The goal here is to find, among 14 crystals that contain lanthanum, a crystal with a maximum zone-centre phonon frequency without LO shift of 702 cm⁻¹, within 20 cm⁻¹. Each candidate is calculated separately with PET-OMat-S in UPET 0.3.1.

The table below lists the mean atomic mass of each candidate, which is already known.

| candidate | structure | mean atomic mass (u) |
|---|---|---|
| La2MnFeO6 | Fm-3m | 48 |
| LaScO3 | cubic perovskite | 46 |
| La6AlSb | P4/mmm | 123 |
| LaLuH6 | R-3m | 40 |
| LaZnAuSb2 | P3m1 | 129 |
| La2MgAu2Sn | P3m1 | 136 |
| LaScSb4 | Amm2 | 112 |
| LaYV2O6 | P4/mmm | 43 |
| LaMnCo | Imma | 84 |
| La2MnCoO6 | R-3 | 49 |
| La3Al2FeO9 | P4/mmm | 45 |
| LaYSc8Ga2N12 | C2/m | 37 |
| NaLaW2Se8 | I-4 | 97 |
| LaZnAuAs2 | P3m1 | 110 |

Earlier results for crystals that contain lanthanum show that those with a higher mean atomic mass mostly have a lower maximum zone-centre phonon frequency without LO shift. We use this to guide the choice of the next candidate.

First, we calculate La2MnFeO6. The result is 619 cm⁻¹.

Since the result is below the target, we look for a lower mean atomic mass. LaYSc8Ga2N12, at 37 u, gives 715 cm⁻¹.

With a result this close to 702 cm⁻¹, this crystal is the answer, found after two runs.